The aim is to find the biaxial strain in the (001) plane at which SrVO3 (cubic perovskite) has an in-plane stress of 3.3 GPa, to within 0.3 GPa. The runs use r2SCAN+rVV10 in the unnamed plane-wave code. Keep in mind that runs are restricted to -1, -0.5, +0.5 and +1 %.

The first run, at +0.5 %, gives 1.7 GPa. The value so far is too low. Since more stretching needs more tensile stress, the next setting to try is +1 %. It gives 3.4 GPa. With 3.4 GPa at +1 %, the target is met after two runs. An interpolation between the runs suggests that 3.3 GPa is hit exactly at about +0.971 %.